Adjusting the share of Br replaced by Cl to reach a set mean nearest-neighbour distance in InBr (Cmcm)

The aim was to find the share of Br replaced by Cl for which InBr (Cmcm) has a mean nearest-neighbour distance of 2.8660 Å, to a tolerance of 0.0090 Å. Calculations were carried out with PBE in the unnamed plane-wave code. Runs are available at 0, 25, 50, 75 and 100 % and at no other settings.

The first run was performed at 25 % and gave 2.9990 Å. As this exceeds the target and the direction of change was not yet known, we performed a further calculation at 0 %, which yielded 3.0398 Å. As the result moved the wrong way, the next point was chosen on the opposite side, at 50 %, where the value was 2.9443 Å. The last two results, joined by a straight line, point to about 91 %. A calculation at the nearest available setting, 100 %, gave 2.8695 Å. With this value inside the tolerance, the search was concluded.